Among 12 films that contain titanium, which one reaches a density of states near the Fermi level of 0.68 states/eV per atom, within 0.02 states/eV per atom? Candidates are calculated one by one with PBEsol in VASP 6.6.1. From earlier calculations, the mean nearest-neighbour distance of each candidate is already known:

| candidate | crystal structure | film | mean nearest-neighbour distance (Å) |
|---|---|---|---|
| HfTiC2(10-10) | R-3m | 5.5 Å | 2.037 |
| HfTiSi2(010) | Pmn2_1 | 6.6 Å | 2.465 |
| TiRu2W(110) | P4/mmm | 6.3 Å | 2.596 |
| TiNbAl2Ru(110) | I4mm | 4.3 Å | 2.560 |
| TiMo3N2(010) | Imm2 | 4.2 Å | 2.073 |
| TiWSi2Ge2(100) | C2 | 6.2 Å | 2.538 |
| TiCo(110) | – | 8 Å, Ti at the surface | 2.448 |
| Ti3CN2(100) | C2/m | 13.5 Å | 2.057 |
| Ti3Au4Hg2(001) | – | 13 Å, Hg at the surface | 2.809 |
| Ti2CN(10-10) | R-3m | 3.5 Å | 1.982 |
| TiNiSi2(100) | Pmmn | 5.8 Å | 2.332 |
| TiTa2Ru3(101) | P4/mmm | 11.6 Å | 2.598 |

The choice is guided by a trend seen in earlier results for films that contain titanium: a larger mean nearest-neighbour distance mostly goes with a higher density of states near the Fermi level. The first candidate is Ti2CN(10-10), and its density of states near the Fermi level comes out as 0.38 states/eV per atom. The value falls short, so the choice falls on TiWSi2Ge2(100), which has a larger mean nearest-neighbour distance of 2.538 Å. It gives 0.71 states/eV per atom. Based on a straight line through the previous two results, a mean nearest-neighbour distance of about 2.487 Å should do it. That makes HfTiSi2(010) (2.465 Å) the best choice left, and it gives 0.52 states/eV per atom. After three runs, I have to report no hit. The guiding rule, together with what the runs gave, puts the mean nearest-neighbour distance of the wanted crystal between 2.465 Å and 2.538 Å, with 0.68 states/eV per atom as the aim. No candidate left untried falls there. Nearest was TiWSi2Ge2(100), with 0.71 states/eV per atom.